Which of 8 crystals of three elements has a minimum direct gap of 1.62 eV, within 0.10 eV? We calculate the minimum direct gap for one candidate at a time, with revPBE+D3(BJ) in CP2K. Before these calculations, the structures had been relaxed with a different method, r2SCAN. This table lists the known mean atomic mass of each candidate.

```json
[
  {"candidate": "Mg4PBr5", "structure": "P-62m", "mean atomic mass (u)": 53},
  {"candidate": "AlInO3", "structure": "Cm", "mean atomic mass (u)": 38},
  {"candidate": "Si2GeC5", "structure": "Cm", "mean atomic mass (u)": 24},
  {"candidate": "Si5GeN8", "structure": "Cc", "mean atomic mass (u)": 23},
  {"candidate": "KAu3S2", "structure": "C2/m", "mean atomic mass (u)": 116},
  {"candidate": "AlInSe3", "structure": "Cm", "mean atomic mass (u)": 76},
  {"candidate": "AlInS3", "structure": "Cm", "mean atomic mass (u)": 48},
  {"candidate": "Na2CO3", "structure": "C2/m", "mean atomic mass (u)": 18}
]
```

Earlier results for crystals of three elements show that those with a higher mean atomic mass mostly have a smaller minimum direct gap. We use this to guide the choice.

The calculation for AlInSe3, the first candidate, gives 1.02 eV. That is too low, so the next crystal should have a lower mean atomic mass: AlInS3, with 48 u. It gives 1.67 eV. So this is the crystal we wanted, found after two runs.